Which of these 8 crystals of space group R-3m that contain palladium has a Debye temperature of 318 K, within 6 K? I calculated the Debye temperature one candidate at a time with SevenNet-0 in SevenNet 0.13.0.

Known mean atomic mass for all candidates:

| candidate | mean atomic mass (u) |
|---|---|
| NaPd4Sb2 | 99 |
| CoNi3Pd4 | 83 |
| In2Pd3Ge | 104 |
| Pd3GePb2 | 134 |
| TaPd | 144 |
| AlPd | 67 |
| Co3NiPd4 | 83 |
| FePd | 81 |

Guide for the choice: in earlier results for crystals of space group R-3m that contain palladium, those with a higher mean atomic mass mostly have a lower Debye temperature.

The first run is for Pd3GePb2: 136 K. Too low. Going to a lower mean atomic mass, I picked FePd (81 u), which gives 312 K. This crystal fits the target of 318 K. The search ends here.